An effective electron mass of 0.33 mₑ, within 0.02 mₑ, was sought among 10 crystals of three elements by calculating one candidate at a time with PBEsol in GPAW 26.7.0. Values of the band gap, obtained in earlier calculations, are available for all candidates and are listed below.

```
candidate         structure  band gap (eV)
GePbC2                P-4m2            0.5
Lu2MgO4              I4/mmm            3.2
Na3AsSe3              P2_13            2.0
CaSnO2                 Pmma            0.7
NaCuS                P4/nmm            0.3
Na2SO4                 Fddd            5.1
B3SbP2                I-4m2            0.5
Ca2MgS3               P-3m1            2.4
NaAgBr2                P3m1            1.6
KPbBr3     cubic perovskite            1.4
```

Among crystals of three elements, a larger band gap has been found in earlier results to go mostly with a larger effective electron mass, and the choice of candidates was guided accordingly. First, Na2SO4 was calculated, yielding an effective electron mass of 0.52 mₑ. A crystal with a smaller band gap was needed after this high value, and Lu2MgO4, at 3.2 eV, was calculated, giving 0.34 mₑ. This crystal was therefore identified as the one sought, after two runs.